# Search over biaxial strain in the (100) plane for a target volume per atom of RbYCdN2 (P222)

The question addressed is at which biaxial strain in the (100) plane the volume per atom of RbYCdN2 (P222) reaches 23.961 Å³, within 0.100 Å³. This is answered by PET-OMAD-S calculations in UPET. Calculations can be carried out only at the following settings: -2.4, -1.2, 0, +1.2 and +2.4 %.

A first run was made at +1.2 %, giving 24.525 Å³. The value obtained so far is too high. Since stretching a crystal usually gives it more volume, the next run is made with -1.2 %, which gives 23.449 Å³. Drawing a straight line through the last two results gives about -0.1 % for the target. At 0 %, the nearest setting available, 23.990 Å³ was found. As the target is reached within the tolerance, the search is stopped. Three runs were made in all.

For reference, the runs are tabulated below in the sequence in which they were performed.

```
strain (%)	volume per atom (Å³)
1.2	24.525
-1.2	23.449
0	23.990
```